To find which of 11 crystals with the rock-salt structure reaches a mean nearest-neighbour distance of 3.4824 Å within 0.0200 Å, the mean nearest-neighbour distance is calculated for one candidate after another with r2SCAN+rVV10 in VASP 6.6.1.

The following table gives the known mean atomic mass of every candidate.

```json
[
  {"candidate": "SrO", "mean atomic mass (u)": 51.8},
  {"candidate": "LaSe", "mean atomic mass (u)": 108.9},
  {"candidate": "LuS", "mean atomic mass (u)": 103.5},
  {"candidate": "GeTe", "mean atomic mass (u)": 100.1},
  {"candidate": "PbSe", "mean atomic mass (u)": 143.1},
  {"candidate": "LiI", "mean atomic mass (u)": 66.9},
  {"candidate": "YbTe", "mean atomic mass (u)": 150.3},
  {"candidate": "CaSe", "mean atomic mass (u)": 59.5},
  {"candidate": "NiO", "mean atomic mass (u)": 37.3},
  {"candidate": "GaS", "mean atomic mass (u)": 50.9},
  {"candidate": "TlI", "mean atomic mass (u)": 165.6}
]
```

Trend from earlier results, limited to crystals with the rock-salt structure: higher mean atomic mass, mostly larger mean nearest-neighbour distance. Candidates are picked accordingly.

Run 1 is LaSe. Its mean nearest-neighbour distance is 3.0413 Å.

The result falls short of the target. Next is a crystal with a higher mean atomic mass, TlI (165.6 u), which gives 3.4840 Å.

This crystal meets the criterion, so no further candidates are checked.